Here is how I found the strain along [001] under uniaxial stress at which ZrHf3O8 (Amm2) has a density of 9.593 g/cm³, to within 0.020 g/cm³. All runs were done with r2SCAN in VASP. The settings open to us are -2, -1, 0, +1 and +2 %, and no other values can be run.

My starting point was 0 %, and the result there was 9.472 g/cm³. The value so far was too low, and since stretching a crystal usually lowers its density, the next setting had to lie on the side that corrects this. I chose −1 %, which gave 9.547 g/cm³.

A straight line through the last two runs reaches the target at about −1.6 %, and the nearest setting available is −2 %, which gave 9.623 g/cm³. No setting reached the target in the end. −2 % and −1 % are neighbours among the available settings, and 9.593 g/cm³ lies between their results, yet neither result falls within the tolerance. The closer of the two is −2 %, with 9.623 g/cm³, and a straight line between them reaches the target at about −1.6 %.